## Biaxial strain in the (001) plane needed to reach a target mean nearest-neighbour distance in Si5GeN8 (Pm)

We look for the biaxial strain in the (001) plane at which the mean nearest-neighbour distance of Si5GeN8 (Pm) equals 1.730 Å, allowing a tolerance of 0.001 Å. The answer comes from calculations with PBEsol in VASP 6.6.1. Calculations are available only at the following settings: -2, -1, 0, +1 and +2 %.

We begin at 0 %, where the calculation gives 1.742 Å. Because stretching a crystal usually moves its atoms apart, a result that is too high tells us which side to search on. The next run uses −2 % and gives 1.730 Å. The value is within the tolerance, which completes the search after two runs.